## Which strain along [100] under uniaxial stress gives AlIn2As3 (Pm) the uniaxial stress we want

The question is at which strain along [100] under uniaxial stress the uniaxial stress of AlIn2As3 (Pm) reaches -2.0 GPa, within 0.2 GPa. I answer it with r2SCAN calculations in VASP 6.6.1. The available runs cover -2.4, -1.2, +1.2 and +2.4 %, with nothing in between.

The first run, at -1.2 %, gives -1.1 GPa. The value so far is too high. Since more stretching needs more tensile stress, I move to -2.4 %, which gives -2.1 GPa.

This lies within the tolerance, so I stop the search. Interpolating between the results, I estimate exactly -2.0 GPa at about -2.28 %.